## Finding the biaxial strain in the (100) plane that gives Hf2TiVO8 (Cm) the wanted mean nearest-neighbour distance

The goal is to find the biaxial strain in the (100) plane at which the mean nearest-neighbour distance for Hf2TiVO8 (Cm) comes to 1.9196 Å, within 0.0010 Å. I ran SevenNet-0 calculations in SevenNet at several settings. Keep in mind that runs are only possible at -2, -1, 0, +1 and +2 %, so the answer has to be one of those settings.

I started at -1 % and got 1.9098 Å. The current value is too low, and stretching a crystal usually moves its atoms apart. That makes 0 % the sensible next step. It gave 1.9145 Å. Going by a straight line through the previous two points, the target should be near +1.1 %. At +1 %, the nearest setting on offer, the result is 1.9198 Å. That sits within the tolerance of the target, so no further runs are needed. Total: three runs.